### Determination of the biaxial strain in the (0001) plane at which Ba2LaTaO6 (R-3) attains a specified density

This record addresses the following question: at which biaxial strain in the (0001) plane does the density of Ba2LaTaO6 (R-3) reach 7.10 g/cm³, within 0.01 g/cm³? The answer is determined by calculations with PBEsol in GPAW. Results exist for the settings -2, -1, 0, +1 and +2 % only. Intermediate settings were not computed.

Starting at 0 %, the value obtained is 7.18 g/cm³.

As stretching a crystal usually lowers its density, and the value obtained so far was too high, the search continued with +2 %. The result was 7.02 g/cm³.

On a straight line through the last two results, the target lies at approximately +1.0 %. At +1 %, the closest available setting, the value is 7.10 g/cm³.

The search therefore ends, having required three runs in total.